Calculations with PBEsol+D3(BJ) in the unnamed plane-wave code determine the volume per atom of 9 crystals of space group R-3m, one at a time, until one comes to 9.71 Å³, within 0.50 Å³. Below, each candidate is listed with its known mean atomic mass.

| candidate | mean atomic mass (u) |
|---|---|
| As | 74.92 |
| Sb | 121.76 |
| C | 12.01 |
| PtTe | 161.34 |
| P | 30.97 |
| NaHF2 | 15.50 |
| GeCN2 | 28.16 |
| MoS2 | 53.36 |
| SnO2 | 50.24 |

Earlier data on crystals of space group R-3m show that the volume per atom is mostly larger where the mean atomic mass is higher. This holds for crystals of space group R-3m and directs the search.

First, PtTe is calculated: 21.29 Å³. This is too high, so a crystal with a lower mean atomic mass is next: As, at 74.92 u. It gives 19.79 Å³. Too high, so the search moves to a lower mean atomic mass. C, with 12.01 u, gives 8.59 Å³. The last two results, joined by a straight line, point to a mean atomic mass of about 18.30 u. NaHF2, at 15.50 u, is the closest left and gives 11.62 Å³. Expected range for the mean atomic mass: 12.01 u to 15.50 u, from the results so far and the search rule. Target: 9.71 Å³. No untried candidate falls inside this range. Nearest computed value: 8.59 Å³, for C.